We seek the strain along [001] under uniaxial stress at which SiGeO4 (I4_1md) has a minimum direct gap of 3.22 eV, within 0.02 eV. The answer comes from PBEsol+D3(BJ) calculations in GPAW 26.7.0. We can compute results at -2, -1, 0, +1 and +2 %, and at no other setting.

The first run, at 0 %, gives 3.02 eV. This is too low. One run does not show which way to go. So a second run is made at -2 %. It gives 3.23 eV. This is close enough to the target of 3.22 eV. The search stops here.